Tuning the mean nearest-neighbour distance of MgF2 (rutile) by changing the pressure

Suppose we need the mean nearest-neighbour distance of MgF2 (rutile) to be 1.9815 Å, to within 0.0020 Å. At which pressure does that happen? Calculations with PET-OMat-S in UPET can tell us. You cannot pick any value you like here. Runs are possible at 0, 2, 4 and 6 GPa, and at no other settings.

As a first run, we take 0 GPa. This gives 2.0137 Å. So far the value is too high. Since pressure usually brings the atoms closer together, the next setting should lie on the side this points to, so we try 2 GPa. It gives 1.9961 Å. From the last two runs, a linear estimate puts the target at roughly 3.7 GPa. We take 4 GPa, the nearest available setting, and obtain 1.9805 Å. We are now within the tolerance, which ends the search after three runs.